## Finding the pressure at which MgGeO3 (C2/c) attains a chosen density

Using PBE in GPAW, I searched for the pressure at which the calculated density of MgGeO3 (C2/c) equals 4.34 g/cm³ to within 0.01 g/cm³. Calculations can be carried out only at the following settings: 0, 1.5, 3, 4.5 and 6 GPa.

My first run used 0 GPa and gave a value of 4.23 g/cm³.
Given that pressure raises the density, and that the value so far was too low, the appropriate next setting was 3 GPa. At this setting I found 4.34 g/cm³.
This is close enough to 4.34 g/cm³ to fall within the tolerance, so no further runs were needed.